# The biaxial strain in the (0001) plane at which MgZn5O6 (P3m1) reaches a target volume per atom

Using PET-OMat-S in UPET, we look for the biaxial strain in the (0001) plane at which the volume per atom of MgZn5O6 (P3m1) comes to 12.52 Å³, with a tolerance of 0.02 Å³. The calculations are possible at -1, 0, +1 and +2 % and at no other setting.

At 0 %, our first run yields 12.38 Å³. The current value is too low, and stretching a crystal usually gives it more volume. The next setting is therefore +2 %. It returns 12.63 Å³. We fit a straight line to the last two runs and find the target at roughly +1.1 %. Running at +1 %, the nearest available setting, gives 12.52 Å³. The search stops here, with three runs in total, because this value matches 12.52 Å³ closely enough.